### Selection of a crystal with a specified density of states near the Fermi level from crystals that contain niobium

The search concerned 16 crystals that contain niobium. A density of states near the Fermi level of 0.302 states/eV per atom, with a tolerance of 0.040 states/eV per atom, was to be found, and the candidates were calculated one at a time at the WC level with FLEUR MaX-R8.1. The crystal structures had been relaxed beforehand with r2SCAN. The following table lists the candidates together with their known mean atomic mass.

```
candidate           mean atomic mass (u)
Ta2Nb2VN5 (P-6m2)                  66.87
Nb2InC (P6_3/mmc)                  78.16
NbMoSi4 (C2/m)                     50.20
BaSrTiNbO6 (F-43m)                 46.17
TiNbCu (P4/nmm)                    68.11
HfNb2N3 (P-3m1)                    67.72
Nb2GeC (P6_3/mmc)                  67.61
Ta3Nb3AlPt (R3)                   130.45
ZrTaNb2N4 (P-6m2)                  64.25
Ba2TiNbO6 (P4/mmm)                 51.14
Nb7Ru (I4/mmm)                     93.93
NbIr3 (P6_3/mmc)                  167.39
KLaNb2O6 (I-42m)                   45.98
NbCoAgRh (Pmmm)                    90.65
Ta2Nb3C2N3 (Amm2)                  70.67
Nb6AlSnC2 (Fm-3m)                  72.72
```

In earlier results for crystals that contain niobium, candidates with a higher mean atomic mass mostly showed a higher density of states near the Fermi level as well. The search is directed accordingly.

1. A first calculation for TiNbCu gave 0.911 states/eV per atom.
2. Since the last result was too high, a candidate with a lower mean atomic mass was taken. For KLaNb2O6 (45.98 u), 0.287 states/eV per atom was obtained.

This crystal meets the tolerance and is recorded as the result of the search, which required two runs.